Target volume per atom: a search over crystals with the rock-salt structure

Calculations with MACE-MPA-0 in MACE are run on 11 crystals with the rock-salt structure, one after the other, until one has a volume per atom of 23.17 Å³ within 1.00 Å³.

Known values of the mean atomic mass for all candidates:

| candidate | mean atomic mass (u) |
|---|---|
| RbI | 106 |
| HfN | 96 |
| AsS | 53 |
| TlBr | 142 |
| HgO | 108 |
| AsTe | 101 |
| LiH | 4 |
| PdH | 54 |
| HfGe | 126 |
| LaTe | 133 |
| AsSe | 77 |

Among crystals with the rock-salt structure, earlier results link a higher mean atomic mass to a larger volume per atom in most cases. We use this to choose.

A first calculation on PdH gives 8.97 Å³. To bring the value up, a crystal with a higher mean atomic mass is chosen. This is HfN (96 u), which gives 11.65 Å³. This is too low. A crystal with a higher mean atomic mass is next: LaTe, with 133 u. It gives 34.10 Å³. Drawing a straight line through the last two results gives a mean atomic mass near 115 u. Next is HgO, with 108 u. It gives 15.03 Å³. From a straight line through the last two points, the target lies near a mean atomic mass of 119 u. We take HfGe, at 126 u, and get 19.88 Å³. Result: none found. The search rule and the data collected place the mean atomic mass of the wanted crystal between 126 u and 133 u. Every candidate not yet tried lies outside this range. The closest value was HfGe's, at 19.88 Å³.